**Finding the share of Cd replaced by Hg that gives CdS (rock salt) a chosen volume per atom**

I tried to determine the share of Cd replaced by Hg at which CdS (rock salt) reaches a volume per atom of 20.095 Å³, allowing a deviation of 0.030 Å³. All runs were done with PBEsol in VASP. My calculations are limited to the settings 0, 25, 50, 75 and 100 %.

For a starting point I chose 25 %. This gave 19.919 Å³. The value was below the target, but with only one run I did not know in which direction to change the setting. I therefore tried 0 % next and got 19.740 Å³. A straight line through the last two runs reaches the target at about 50 %. The nearest setting I could use was 50 %, and it gave 20.091 Å³. The result is within the tolerance, which ended the search after three runs.

All of the runs from this section are summarised below in the order they were made.

| share replaced (%) | volume per atom (Å³) |
|---|---|
| 25 | 19.919 |
| 0 | 19.740 |
| 50 | 20.091 |